The target is a mean nearest-neighbour distance of 2.0320 Å for Li2TaNbO6 (R-3), with an accepted deviation of 0.0020 Å. The required biaxial strain in the (0001) plane is found from a series of MACE-MPA-0 calculations in MACE. Runs are restricted to the settings 0, +1.2, +2.4 and +3.6 %.

Starting at 0 %, the first result is 2.0050 Å. The value obtained so far is too low. Since stretching a crystal usually moves its atoms apart, the next run is made with +2.4 %, which gives 2.0257 Å. The last two runs are joined by a straight line, which meets the target at roughly +3.1 %. A run at +3.6 %, the nearest available setting, yields 2.0368 Å. Neither +2.4 % nor +3.6 % gives a result within the tolerance, although the target of 2.0320 Å lies between their results and no setting exists between them. The nearest result is 2.0368 Å, obtained for +3.6 %. By straight-line interpolation, the target would be reached at about +3.1 %.